Calculations with LDA in SIESTA were used to find the biaxial strain in the (001) plane that brought the band gap of Al2GaN3 (I-4m2) to 2.997 eV, within 0.010 eV. We could run the calculations at -3, -2, -1 and 0 %, and at no other settings.

Run 1 was made at 0 % and gave 3.213 eV. The result of the first run, made at an end of the range of settings, was too high. That left only the settings on one side. -2 % was tried next and gave 3.067 eV. From a straight line through the last two points, the target lay at about -3.0 %. At -3 %, the nearest available setting, the result was 2.994 eV. This result was close enough to the target of 2.997 eV, within the tolerance, and the search was finished.